# Volume per atom of ZrHfTi2Mo2N6 (Pm) as a function of biaxial strain in the (001) plane

The aim was to find the biaxial strain in the (001) plane that brings the volume per atom of ZrHfTi2Mo2N6 (Pm) to 10.340 Å³, within 0.020 Å³. I calculated it with PET-OMAD-S in UPET 0.3.1. My runs can be set up at -2, -1, 0, +1 and +2 % and nowhere else.

A first calculation at 0 % gives 10.278 Å³. The current value is too low. From physics, stretching a crystal usually gives it more volume. The next setting is therefore +1 %, and there the value is 10.374 Å³. The search ends here without a match. 0 % and +1 % are neighbours among the available settings, and 10.340 Å³ lies between their results. Neither result is within the tolerance. Of the two, +1 % comes closest with 10.374 Å³. A linear interpolation places the target at about +0.6 %.